**Finding a crystal with a specified effective electron mass among sheets that contain selenium**

This search looks for an effective electron mass of 0.46 mₑ, within 0.04 mₑ, among 11 sheets that contain selenium. Each candidate is calculated in turn with LDA in GPAW. Previous calculations provide the band gap for all candidates. The table below collects them.

<table>
<tr><th>candidate</th><th>form</th><th>band gap (eV)</th></tr>
<tr><td>PtSnSeS3</td><td>single layer</td><td>0.9</td></tr>
<tr><td>Sc3BiTe2Se2S2</td><td>single layer</td><td>0.4</td></tr>
<tr><td>Ga4TeSe2S</td><td>single layer</td><td>1.6</td></tr>
<tr><td>Ga2TeSe</td><td>single layer</td><td>1.3</td></tr>
<tr><td>Pt2Sn2Se7S</td><td>single layer</td><td>0.7</td></tr>
<tr><td>MnSnP2Se6</td><td>single layer</td><td>0.5</td></tr>
<tr><td>ScBi3Te2Se2S2</td><td>single layer</td><td>1.1</td></tr>
<tr><td>InSe</td><td>2 layers</td><td>1.1</td></tr>
<tr><td>GaSe</td><td>single layer</td><td>2.2</td></tr>
<tr><td>Bi3SbSe6</td><td>single layer</td><td>0.6</td></tr>
<tr><td>MnSnP2Se4S2</td><td>single layer</td><td>0.5</td></tr>
</table>

Earlier results for sheets that contain selenium show that a larger band gap mostly goes with a smaller effective electron mass. This trend guides the choice of candidates. The search begins with Bi3SbSe6. Its effective electron mass is 0.10 mₑ. Since the value is below the target, we try Sc3BiTe2Se2S2, with a smaller band gap of 0.4 eV. This gives 0.45 mₑ. It matches 0.46 mₑ within the tolerance. The search ends after two runs.